Using r2SCAN+D3(BJ) in the unnamed code, we look for the biaxial strain in the (010) plane at which Sc2AlGaSiO8 (Cm) reaches a band gap of 4.128 eV, allowing 0.020 eV either way. We relaxed the structures with PBEsol first and then ran the calculations on them. Only a fixed set of settings is available for runs, namely -1, 0, +1 and +2 %.

We start at 0 % and get 4.238 eV. That is too high, and from one run we cannot tell which way to go, so the second run is at +2 %. It gives 4.009 eV.

Drawing a straight line through the last two results puts the target near +1.0 %. We run the closest setting, +1 %, and get 4.122 eV. The target of 4.128 eV is met within the tolerance, and the search ends here.